This brief records a search for the isotropic strain that brings the pressure of BaTiO3 (cubic perovskite) to 18.31 GPa, to within 0.80 GPa, using PBE as implemented in the unnamed code. Calculations are available only at the following settings: -3, -2.4, -1.8, -1.2 and -0.6 %.

The search begins at -1.2 %, which gives 6.40 GPa. At this stage the result is too low. It is known that compressing the lattice raises the pressure. The search therefore moves to -2.4 %, where the value is 13.99 GPa.

On a linear estimate from the last two runs, about -3.08 % is required. The run at -3 %, closest to this, gives 18.29 GPa. With this result inside the tolerance, the search stops.